Among 12 crystals of the WC type, an elastic constant C44 of 61.61 GPa, within 8.00 GPa, is sought. Each candidate is calculated in turn with PBEsol in GPAW. The table gives the formation energy of every candidate from earlier calculations.

| candidate | formation energy (eV/atom) |
|---|---|
| NbP | −1.10 |
| WC | −0.25 |
| TaAs | −0.60 |
| MoN | −0.52 |
| CoCu | 0.16 |
| TaN | −1.33 |
| CuIr | 0.16 |
| MoP | −0.76 |
| WP | −0.49 |
| FeCo | 0.09 |
| TaP | −1.02 |
| WN | −0.29 |

For crystals of the WC type, earlier results link a higher formation energy to a lower elastic constant C44 in most cases. The choice follows this rule.

For TaN, the first candidate, the elastic constant C44 is 256.26 GPa. The value lies above the target, so FeCo is chosen for its higher formation energy, 0.09 eV/atom. It yields 120.68 GPa. This is too high, so the next candidate has a higher formation energy: CoCu, with 0.16 eV/atom. It gives 55.14 GPa. That is close enough to the target, and this crystal is the one looked for.